We look for the biaxial strain in the (001) plane that brings the minimum direct gap of Li3AsO4 (Pnma) to 4.179 eV, allowing a deviation of 0.006 eV. Each run uses PBE in VASP. Only the settings -1.5, -0.75, 0, +0.75 and +1.5 % are available for the runs, so the answer has to be one of these.

At 0 %, the first calculation gives 4.157 eV.

The value is below the target. With only one run, the direction is not yet known, so we try +1.5 % as well and obtain 4.086 eV.

From a straight line through the two latest points, the target should be near -0.46 %. At -0.75 %, the nearest possible setting, we get 4.179 eV.

No more runs are needed, since this result is within the tolerance of the target.